# Strain along [010] under uniaxial stress as a route to a target band gap in Sb2Se3 (Pnma)

To find the strain along [010] under uniaxial stress that brings the band gap of Sb2Se3 (Pnma) to 0.581 eV within 0.008 eV, runs with LDA in CP2K 2026.2 are made at several settings. The structures used here had been relaxed beforehand with PBE+D3(BJ). Runs could be performed at 0, +1, +2 and +3 % and at no other settings.

At 0 %, the first run yields 0.748 eV.

With the first run placed at the extreme end of the range and its result too high, the search could only move in one direction. +1 % was therefore tried next, giving 0.659 eV.

By a linear estimate from the last two runs, the target lies at about +1.9 %. At +2 %, the nearest setting available, the value is 0.636 eV.

The direction was right, the distance not. At +3 %, further along, the value is 0.583 eV.

With 0.583 eV at +3 %, the search ends after four runs.